Calculations with MACE-MPA-0 in MACE were used to find the pressure that brings the lattice parameter a of Ba2FeMoSe6 (I4/m) to 6.4684 Å within 0.0070 Å. Within this data set, the setting takes the values 0, 1.5, 3, 4.5 and 6 GPa only.

At 0 GPa, the first calculation yields 6.5986 Å. The value obtained so far is too high, and pressure usually shortens the lattice parameters. The search therefore moved to 1.5 GPa, where the result is 6.5608 Å. A linear estimate based on the last two runs gives about 5.2 GPa. Of the available settings, 4.5 GPa is closest. It yields 6.4948 Å. Drawing a straight line through the last two points places the target at about 5.7 GPa. The run at 6 GPa, the nearest available setting, gives 6.4657 Å. This is within the tolerance, and the search ends after four runs.